We have 13 crystals that contain indium, and we want the one whose band gap comes to 2.01 eV, give or take 0.08 eV. Each candidate gets its own r2SCAN calculation in VASP. One thing to keep in mind is that the structures were relaxed with PBE before these calculations were done. We don't have to calculate the mean atomic mass. It is already known for all candidates:

```
candidate           mean atomic mass (u)
InAuSb2 (C2/m)                    138.83
Mg5In2 (C2/m)                      50.17
InAlN2 (I-42d)                     42.45
In6Sb5As (P-4m2)                  114.39
YSc2In2N5 (R-3m)                   47.85
Na2InSn (P6_3/mmc)                 69.88
In2SbP (R3m)                       95.59
AlInS3 (P6_3/mmc)                  47.60
InAlN2 (P4/nmm)                    42.45
In2TeS (Pmn2_1)                    97.32
AlGa2In3N6 (Cm)                    49.58
Lu2GaInO6 (P-3m1)                  63.05
Al5InAs3P3 (Cm)                    47.28
```

To choose the next candidate, we lean on earlier results for crystals that contain indium, which show that those with a higher mean atomic mass mostly have a smaller band gap.

First up is AlInS3, with a band gap of 1.55 eV.

As the result falls short of the target, InAlN2 (P4/nmm), with a lower mean atomic mass of 42.45 u, is calculated next and gives 1.94 eV.

We can stop here. InAlN2 (P4/nmm) comes out at 1.94 eV, which is on target, after two runs.